Out of 12 crystals of space group C2/c, I wanted one whose minimum direct gap came to 1.59 eV within 0.10 eV. I ran PBEsol calculations in GPAW, one candidate after another. The structures were not relaxed in these runs, as that had already been done with PBE. Each candidate's mean atomic mass was known in advance and is given here.

```json
[
  {"candidate": "MgGeO3", "mean atomic mass (u)": 29},
  {"candidate": "KBiO2", "mean atomic mass (u)": 70},
  {"candidate": "ZnGeO3", "mean atomic mass (u)": 37},
  {"candidate": "MgSiO3", "mean atomic mass (u)": 20},
  {"candidate": "Li2CO3", "mean atomic mass (u)": 12},
  {"candidate": "TiSi2O6", "mean atomic mass (u)": 22},
  {"candidate": "Li6Hf2O7", "mean atomic mass (u)": 34},
  {"candidate": "LiAuO2", "mean atomic mass (u)": 59},
  {"candidate": "Cd2P3Cl", "mean atomic mass (u)": 59},
  {"candidate": "GeO2", "mean atomic mass (u)": 35},
  {"candidate": "GeSnO3", "mean atomic mass (u)": 48},
  {"candidate": "Ta2O5", "mean atomic mass (u)": 63}
]
```

Earlier results for crystals of space group C2/c showed that those with a higher mean atomic mass mostly had a smaller minimum direct gap, so I used that to guide the choice.

I started with ZnGeO3, which gave 2.21 eV. The result was above the target, so the next candidate needed a higher mean atomic mass. I chose GeSnO3 (48 u), which gave 1.63 eV. That matched the target of 1.59 eV within the tolerance, which made this crystal the answer.